## Screening crystals of space group I-4 by their entropy at 298 K

In this example we search among 12 crystals of space group I-4. The goal is an entropy at 298 K of 44 J/(K·mol of atoms), within 1 J/(K·mol of atoms). We run PBEsol calculations in VASP, one candidate after another. The next table shows one known value per candidate. It is the mean nearest-neighbour distance, taken from earlier calculations.

```json
[
  {"candidate": "Ga2HgS4", "mean nearest-neighbour distance (Å)": 2.322},
  {"candidate": "In2HgSe4", "mean nearest-neighbour distance (Å)": 2.615},
  {"candidate": "ZnGa2S4", "mean nearest-neighbour distance (Å)": 2.290},
  {"candidate": "GaInCu2Se4", "mean nearest-neighbour distance (Å)": 2.423},
  {"candidate": "Al2CuAgS4", "mean nearest-neighbour distance (Å)": 2.295},
  {"candidate": "BeSO4", "mean nearest-neighbour distance (Å)": 1.501},
  {"candidate": "AlPSe4", "mean nearest-neighbour distance (Å)": 2.259},
  {"candidate": "Ca2WMoO8", "mean nearest-neighbour distance (Å)": 1.896},
  {"candidate": "BNO4", "mean nearest-neighbour distance (Å)": 1.396},
  {"candidate": "Sr2WMoO8", "mean nearest-neighbour distance (Å)": 1.916},
  {"candidate": "AlInHgSe4", "mean nearest-neighbour distance (Å)": 2.474},
  {"candidate": "Ga2CdTe4", "mean nearest-neighbour distance (Å)": 2.659}
]
```

Earlier results for crystals of space group I-4 show a trend. Those with a larger mean nearest-neighbour distance mostly have a higher entropy at 298 K. We use this to guide our choice.

The search starts at AlPSe4. There the entropy at 298 K is 35 J/(K·mol of atoms). The value lies below the target. The next candidate should have a larger mean nearest-neighbour distance. In2HgSe4 has 2.615 Å, and it gives 44 J/(K·mol of atoms). So this crystal matches the target of 44 J/(K·mol of atoms). We can stop the search now.